Calculations with EAM, run in LAMMPS, are used here to find the strain along [001] under uniaxial stress that brings the mean nearest-neighbour distance of Fe2Ni8PdPt (Pm) to 2.456 Å within 0.002 Å. Runs are possible at -4.5, -3, -1.5 and 0 %, and at no other settings.

Starting at 0 %, the calculation gives 2.471 Å. The result so far is too high, and physics points the way: stretching a crystal usually moves its atoms apart. Moving accordingly to −3 % gives 2.441 Å. A linear estimate puts the target at about −1.5 %. With −1.5 % as the closest available setting, the calculation returns 2.456 Å. That is within the tolerance, so the search ends after three runs.